We look for the strain along [11-20] under uniaxial stress that brings the volume per atom of Mg3Zn3SeS5 (P3m1) to 21.50 Å³, to within 0.01 Å³, calculating with r2SCAN in VASP 6.6.1. The settings available for the runs were -2.25, -1.5, -0.75 and 0 %, and no others.

The first run, at −1.5 %, gives 21.44 Å³. The value so far is too low. Since stretching a crystal usually gives it more volume, the next setting should lie on the side that corrects this, so we try 0 %, which gives 21.57 Å³. Drawing a straight line through the last two results, we expect the target at about −0.81 %. The nearest setting we can use is −0.75 %. It gives 21.51 Å³. The result is within the tolerance, so the search is complete after three runs in total.